Calculations with PBE in the unnamed code were run on 9 crystals that contain nitrogen, one at a time, to find one whose volume per atom reached 11.80 Å³ within 0.60 Å³. The mean atomic mass of each candidate was already known:

| candidate | structure | mean atomic mass (u) |
|---|---|---|
| V2BN | P4/mmm | 31.68 |
| Ga3SbN2 | P6/mmm | 59.82 |
| GaInN | P6mm | 66.18 |
| SbAsN2 | P6/mmm | 56.17 |
| AlN | P4/mmm | 20.49 |
| BN | Pmmm | 12.41 |
| CsB3N3 | P-62m | 29.62 |
| AlIn2N3 | P-6m2 | 49.77 |
| Hf2NbN2 | P-6m2 | 95.58 |

Among crystals that contain nitrogen, a higher mean atomic mass had mostly gone with a larger volume per atom in earlier results. The search was steered by this. First candidate: GaInN. Its volume per atom came out as 25.01 Å³. Above target, so the search went to AlN, whose mean atomic mass of 20.49 u is lower. Result: 18.13 Å³. Result too high. Moved to a lower mean atomic mass with BN (12.41 u): 6.31 Å³. Stopped the search after three runs. The results and the search rule placed the mean atomic mass of the wanted crystal between 12.41 u and 20.49 u. No remaining candidate had a mean atomic mass in that range. The closest was BN, with 6.31 Å³.